The question is at which share of Zr replaced by Nb the lattice parameter a of ZrSe2 (P2_1/c) reaches 6.2656 Å, within 0.0070 Å. We answer it with PBEsol calculations in the unnamed plane-wave code. Only 0, 6.25, 12.5 and 25 % are possible settings for a run here.

The first calculation is at 0 %, and it gives 6.2924 Å. The first run used an end of the available range and gave a value above the target. Only settings on one side remain, so 12.5 % is run next. It gives 6.2488 Å. Drawing a line through the last two points puts the target near 7.7 %. We take 6.25 %, the closest option, and get 6.2652 Å. That is inside the tolerance. No further runs are needed.